WMoSe4 (single layer): the share of Se replaced by S at which a target mean nearest-neighbour distance is reached

This page records a search for the share of Se replaced by S that gives WMoSe4 (single layer) a mean nearest-neighbour distance of 2.3866 Å, within 0.0070 Å. All runs were made with Stillinger-Weber in LAMMPS 22 Jul 2025. The runs are restricted to 0, 25, 50, 75 and 100 %.

The search is started at 25 %, where 2.4585 Å results.

Too high a value is found, but one run does not show the direction. A second run at 75 % gives 2.4052 Å.

A straight line through the last two runs reaches the target at about 92 %. The nearest available setting, 100 %, gives 2.3837 Å.

The target of 2.3866 Å is reached within the tolerance. No further settings were tried.